Tuning the lattice parameter a of Rh (hcp) by pressure

For Rh (hcp), the pressure is sought at which the lattice parameter a equals 2.6827 Å to within 0.0009 Å. The runs are done with PBEsol in CP2K 2026.2. The available settings are limited to 0, 1.5, 3, 4.5 and 6 GPa.

The run at 0 GPa comes first and gives 2.7007 Å. It is known that pressure usually shortens the lattice parameters. The value so far being too high, 3 GPa was chosen next and gave 2.6916 Å. A linear estimate points to roughly 5.9 GPa, so the next run is at the nearest setting, 6 GPa. It gives 2.6830 Å. The target of 2.6827 Å is met within the tolerance, and the search is complete.

The table below lists all runs described above, in the order in which they were made.

```
pressure (GPa)   a (Å)
0               2.7007
3               2.6916
6               2.6830
```